Calculations with PBE+U in VASP 6.6.1 are used to find which of 13 crystals that contain carbon has a volume per atom of 15.66 Å³, within 0.30 Å³. They are made for one candidate at a time. For every candidate the mean atomic mass is already known, and the table below lists it.

```
candidate   structure  mean atomic mass (u)
GdRuC4           Pbam                    51
Eu3FeC3        P6_3/m                    78
Sr5Mn4CO13         Pm                    38
VGeCO5           P3_1                    27
EuMoBC           Pnma                    68
Gd2Rh9B4C2     P6/mmm                    77
EuMn2SiC         Cmcm                    60
Gd5Mn2C6         R-3m                    74
EuFeC4           Pbam                    43
FeCoC2O6          P-1                    23
Eu2Ho2C5         Pbam                    77
GdMoC2           Pnma                    69
SrCoC2O6         C2/m                    27
```

Among crystals that contain carbon, a higher mean atomic mass has mostly gone together with a larger volume per atom in earlier results, and the search makes use of this.

Starting with VGeCO5, we find a volume per atom of 10.46 Å³.

The result lies below the target. We therefore turn to a crystal with a higher mean atomic mass, namely EuMn2SiC (60 u), and obtain 14.68 Å³.

Joining the last two results by a straight line, we expect the target at a mean atomic mass of about 68 u. Among those left, EuMoBC (68 u) is nearest and gives 15.57 Å³.

This crystal satisfies the search, which ends here after three runs.